### Finding the pressure that gives ScNbO4 (P-4m2) a set lattice parameter c

For ScNbO4 (P-4m2), we search for the pressure that brings the lattice parameter c to 5.27 Å. A result within 0.01 Å counts as a match. The method is PBE, and the program is VASP. Only the following settings are possible for the runs: 0, 5, 10, 15 and 20 GPa.

At 20 GPa, the first run gives 5.01 Å. The value so far is too low. We know that pressure usually shortens the lattice parameters. So the next run used 10 GPa. It gave 5.12 Å. A linear estimate from the last two runs gives about −3.6 GPa. The closest setting we have is 0 GPa. The run there gives 5.27 Å. This result is within the tolerance. The search took three runs in total.